Searching over the strain along [110] under uniaxial stress for a target mean nearest-neighbour distance in SrZrO3 (I4/mcm)

At what strain along [110] under uniaxial stress does the mean nearest-neighbour distance of SrZrO3 (I4/mcm) reach 2.204 Å, to within 0.001 Å? We answer this with calculations using MACE-MPA-0 in MACE. Calculations can only be run at the following settings: -3, -2, -1 and 0 %.

The first run, at 0 %, gives 2.221 Å. At this stage the value is too high. We know that stretching a crystal usually moves its atoms apart, so we move to −2 % and obtain 2.210 Å.

A straight line through the last two runs reaches the target at about −3.1 %. The nearest available setting is −3 %, which gives 2.204 Å. This result is close enough to the target, so no further runs are needed.

For reference, all of the runs are collected in the following table in the order they were made.

```
strain (%)  mean nearest-neighbour distance (Å)
0                                         2.221
−2                                        2.210
−3                                        2.204
```